# Locating a target effective electron mass within a set of crystals that contain selenium

Among 8 crystals that contain selenium, we searched for one with an effective electron mass of 0.27 mₑ, within 0.01 mₑ, calculating one candidate at a time with VASP 6.6.1 at the r2SCAN+D4 level. All calculations were carried out on structures that had been relaxed beforehand using PBE. Table entries below give the band gap of each candidate as known from earlier calculations.

```
candidate	structure	band gap (eV)
Ba3Se2S	P-6m2	2.41
Na2Li2Se3O	P3m1	0.45
Mg3Se2S	P-6m2	2.37
Na2Li2TeSe3	P3m1	0.37
NaLi2Ga3Se3S3	P31m	1.24
Sr3Se2S	P-6m2	2.58
Na2LiGa3Se3S3	P31m	1.31
Mg4Te2SeS	P4mm	1.52
```

Among crystals that contain selenium, a larger band gap has mostly gone with a larger effective electron mass in earlier results, and the choice of candidates is guided by this.

The first candidate is Sr3Se2S, with a calculated effective electron mass of 0.65 mₑ.

The value lies above the target, and the next candidate, Na2Li2TeSe3, has a smaller band gap of 0.37 eV. It yields 0.27 mₑ.

With this result, the search has found the crystal it was looking for, after two runs.